**The biaxial strain in the (0001) plane at which MgZn6O7 (R3m) reaches a target band gap**

We determine the biaxial strain in the (0001) plane at which MgZn6O7 (R3m) has a band gap of 0.96 eV. The tolerance is 0.01 eV. Calculations use PBEsol+D3(BJ) as implemented in SIESTA. The geometries come from an earlier relaxation with PBEsol. Calculations are available only at 0, +1, +2 and +3 %.

At 0 %, the first calculation yields 0.99 eV.

Starting from the end of the range gives a value that exceeds the target. All remaining settings lie on one side. The next choice is +1 %, giving 0.98 eV.

We draw a straight line through the last two results. It reaches the target at about +3.0 %. At +3 %, the nearest option, we obtain 0.90 eV.

The values at +1 % and +3 % lie on either side of the target. A run at +2 % in between yields 0.96 eV.

With this result inside the tolerance, the search stops.